Search over the pressure for a specified lattice parameter c in ReWTe4 (P-6m2)

This workflow searches for the pressure that brings the lattice parameter c of ReWTe4 (P-6m2) to 13.479 Å (tolerance 0.030 Å). Each run is a rev-vdW-DF2 calculation in VASP. Calculations can be carried out only at 0, 1.5, 3 and 6 GPa, so any answer is restricted to these settings.

At 0 GPa, the initial run yields 13.746 Å. At this point the result is too high. It is known that pressure usually shortens the lattice parameters, so the search moves to 3 GPa, obtaining 13.358 Å.

The last two runs, joined by a straight line, point to about 2.1 GPa. Running at the nearest available setting, 1.5 GPa, gives 13.490 Å. The result is close enough to 13.479 Å, and the search stops here after three runs.